Which of 13 films that contain aluminium has an electron affinity of 4.152 eV, within 0.100 eV? The electron affinity is calculated with r2SCAN in VASP 6.6.1, one candidate at a time. PBEsol was used beforehand to relax the crystal structures.

From earlier calculations, the band gap is known for every candidate:

```
candidate        crystal structure                    film  band gap (eV)
AlP(110)                         –  12 Å, P at the surface          1.552
Al4GaAs5(100)                  I-4                  13.5 Å          0.726
Al2InP3(010)                  Imm2                   5.9 Å          0.636
AlPS4(100)                     I-4                   5.5 Å          3.271
NaLiAl2O4(010)                C2/m                   7.1 Å          3.795
AlGaIn3P5(010)                Imm2                   8.1 Å          1.421
AlBSbAs(11-20)                 R3m                   7.7 Å          0.785
AlN(110)               zinc blende                   7.7 Å          2.807
Al2GaInSb4(010)                 Cm                   6.6 Å          0.177
AlHO2(001)                    Pa-3                  11.9 Å          5.014
AlSb(110)              zinc blende                  19.6 Å          0.844
AlIn2Cu3O6(100)                  –  14 Å, O at the surface          0.450
Al4AsP3(11-20)                 R3m                   9.8 Å          1.189
```

Earlier results for films that contain aluminium show that those with a larger band gap mostly have a smaller electron affinity, and this guides the choice.

First, Al2GaInSb4(010) is calculated, giving 4.759 eV. Since the result is too high, Al4AsP3(11-20) is chosen for its larger band gap (1.189 eV). It gives 4.661 eV. Too high. Next comes AlGaIn3P5(010), whose band gap is larger at 1.421 eV, and it gives 4.076 eV. The search is complete, since this crystal's result is within the tolerance.